Selecting one of the crystals that contain scandium by its effective hole mass

Target: an effective hole mass of 0.300 mₑ ± 0.070 mₑ. Candidates: 13 crystals that contain scandium. Method: WC, SIESTA, one candidate per run. Before these calculations, all structures were relaxed with PBEsol. The band gap of each candidate is known from earlier calculations and is listed below.

| candidate | band gap (eV) |
|---|---|
| ScGaN2 (R-3m) | 1.366 |
| LaYSc2O6 (P3m1) | 3.242 |
| ScAl6InN8 (Cm) | 2.652 |
| Sc2O3 (C2/m) | 3.738 |
| Sc2GaN3 (I4/mmm) | 0.327 |
| Lu2ScTaO7 (Ama2) | 3.282 |
| Sc2SeO2 (I4/mmm) | 1.196 |
| Sc3Ga2N5 (C2/m) | 1.057 |
| LuSc5Ta2O14 (C2) | 3.340 |
| ScNbO4 (P-4m2) | 1.776 |
| Sc3AlGa2N6 (Cm) | 2.727 |
| YScInN3 (Imm2) | 1.087 |
| YSc3InN5 (R3m) | 0.460 |

The choice is guided by earlier results for crystals that contain scandium: in most of them, a larger band gap is accompanied by a larger effective hole mass.

Candidate 1: ScAl6InN8. Result: 2.101 mₑ.

Too high. Moving to a smaller band gap, the search takes Sc2GaN3, whose band gap is 0.327 eV, and obtains 0.336 mₑ.

The result matches the target of 0.300 mₑ, so this crystal is the one looked for, found after two runs.